TiO2 (P4_2/mnm), strain normal to the plane. Want −1.1 %, within 0.1 %. Will scan biaxial strain in the (110) plane. LDA calculations in VASP. Settings are limited to -3, -1.5, +1.5 and +3 %. Other values cannot be run.

At −1.5 % the value is 0.6 %.

Value too high at this point. A crystal that is stretched in a plane usually gets thinner across it, so we try +3 % next. The run gives −1.1 %.

That is within the tolerance. We stop here.